The question is at which pressure the volume per atom of TiVSi4 (F222) reaches 12.847 Å³, within 0.020 Å³. I answer it with PBEsol calculations in Quantum ESPRESSO 7.5. The available runs cover 0, 1.5, 3 and 6 GPa, with nothing in between.

At 6 GPa, the first run comes out at 12.649 Å³. The value so far is too low. Since pressure lowers the volume per atom, I move to 1.5 GPa, which gives 12.964 Å³. A straight line through the last two runs reaches the target at about 3.2 GPa. The nearest setting available is 3 GPa, and it gives 12.855 Å³. This meets the target 12.847 Å³ within the tolerance, so no further runs are needed.